Calculations with MACE-MPA-0+D3(BJ) in MACE 0.3.16 are used to find the biaxial strain in the (0001) plane that gives ScInN2 (R3m) a strain normal to the plane of -0.7 %, with a tolerance of 0.1 %. Runs are available at -1.6, -0.8, +0.8 and +1.6 % and at no intermediate or further settings.

The first run, at -0.8 %, gives 0.7 %.

It is known that a crystal that is stretched in a plane usually gets thinner across it. With the current value too high, this points to +1.6 % as the next setting. The run gave -1.4 %.

The straight line through the two most recent results crosses the target at about +0.80 %. At +0.8 %, the nearest setting available, the result is -0.7 %.

The result is within the tolerance, which ends the search. In total, three runs were needed.